Finding the pressure at which WSnO5 (I4mm) reaches the wanted mean nearest-neighbour distance

We look for the pressure at which WSnO5 (I4mm) has a mean nearest-neighbour distance of 1.853 Å, within 0.001 Å. All runs use PBEsol in VASP. Only the settings 0, 2, 4 and 8 GPa are available for runs.

At 8 GPa, the first run gives 1.834 Å. So far the result is too low, and pressure usually brings the atoms closer together. The search therefore moves to 4 GPa, giving 1.846 Å. A straight line through the last two results meets the target at about 1.7 GPa, so we run at the nearest available setting, 2 GPa, and get 1.853 Å. That lies within tolerance of the target of 1.853 Å. The search ends after three runs.

Each run from this report appears below in the sequence in which it was made.

```
pressure (GPa)  mean nearest-neighbour distance (Å)
8                                             1.834
4                                             1.846
2                                             1.853
```